Pressure as a control on the lattice parameter c of Sr2HfSnO6 (P4/mmm)

The question here concerns Sr2HfSnO6 (P4/mmm): for what pressure is its lattice parameter c equal to 8.14 Å, within 0.01 Å? I address it with PBE, as implemented in GPAW. Calculations are available only at the following settings: 0, 1.5, 3 and 4.5 GPa.

I started the search at 3 GPa, where the value comes out as 8.17 Å.

It is known that pressure usually shortens the lattice parameters. With the current value too high, this points me towards 4.5 GPa, where the result is 8.14 Å. That is close enough to 8.14 Å, and the search is complete.